A hunt through crystals that contain selenium for a given maximum zone-centre phonon frequency without LO shift

This search runs through 15 crystals that contain selenium, one PBEsol calculation in VASP 6.6.1 at a time, until a maximum zone-centre phonon frequency without LO shift of 787 cm⁻¹, within 9 cm⁻¹, turns up.

The following table collects the mean nearest-neighbour distance of each candidate, as known from earlier calculations.

```
candidate           mean nearest-neighbour distance (Å)
VSe2 (rutile)                                     2.405
Cd4SeS3 (P3m1)                                    2.540
CdAgAuSiSe4 (I-4)                                 2.424
PdSe (NiAs type)                                  2.620
ZnSe3C (R-3c)                                     2.007
Mg3PbSe4 (P-43m)                                  2.632
NaLaSe2 (R-3m)                                    3.005
K3BaSe2I (P4/mmm)                                 3.308
ZnCu2GeSe4 (I-42m)                                2.389
Hg4TeSe2S (P4/mmm)                                2.726
Hg5Te2Se2S (R3m)                                  2.672
ZnCd2SeS2 (I-4m2)                                 2.456
ThBiSe (P4/nmm)                                   2.994
Mg3Ag2Se4 (P-43m)                                 2.621
Zn4SeS3 (P-43m)                                   2.341
```

Among crystals that contain selenium, a larger mean nearest-neighbour distance mostly goes with a lower maximum zone-centre phonon frequency without LO shift, according to earlier results. The search uses this to pick its next candidate. The first candidate is ThBiSe, and its maximum zone-centre phonon frequency without LO shift comes out at 158 cm⁻¹. Too low. We turn to ZnSe3C, whose mean nearest-neighbour distance is smaller at 2.007 Å, and obtain 783 cm⁻¹. The result meets the target of 787 cm⁻¹, so this crystal is the answer.